At which biaxial strain in the (0001) plane does the density of ScGa2InO6 (R3) reach 5.728 g/cm³, within 0.008 g/cm³? We answer this with PBE calculations in VASP 6.6.1. Runs are possible only at 0, +0.8, +1.6 and +2.4 %.

The search begins at 0 %, which gives 5.786 g/cm³. So far the value is too high. We know that stretching a crystal usually lowers its density. The search therefore moves to +1.6 % and obtains 5.681 g/cm³. Drawing a straight line through the last two results gives about +0.88 %. At +0.8 %, the nearest setting, the result is 5.733 g/cm³. The target is met within the tolerance, and the search is complete.